Candidates for a given band gap among crystals that contain aluminium

It is to be found which of 11 crystals that contain aluminium reaches a band gap of 4.724 eV to within 0.200 eV. For this, PBE+D4 calculations in VASP are run on one candidate at a time. The structures used here had been relaxed beforehand with PBEsol. For all candidates, the mean atomic mass is known in advance. The values are given in the following table.

| candidate | structure | mean atomic mass (u) |
|---|---|---|
| LuAlO3 | P6_3/mmc | 50 |
| GaAl3N4 | Pm | 26 |
| MgZnAl4O8 | F-43m | 23 |
| Al2GaInO6 | Cm | 33 |
| AlInO3 | P6_3/mmc | 38 |
| AlBiO3 | P6_3/mmc | 57 |
| Al2GaP2N | P3m1 | 33 |
| AlN | rock salt | 20 |
| Al2O3 | C2/m | 20 |
| CaAl2Si2 | P-3m1 | 30 |
| Al3GaP4 | P-43m | 34 |

The selection is guided by a trend seen in earlier results for crystals that contain aluminium: where the mean atomic mass is higher, the band gap is mostly smaller. A first calculation was made for MgZnAl4O8, giving 4.507 eV. Since the result was too low, AlN was chosen next for its lower mean atomic mass of 20 u. A value of 4.566 eV was obtained. With this result, the crystal sought is identified, and the search is stopped.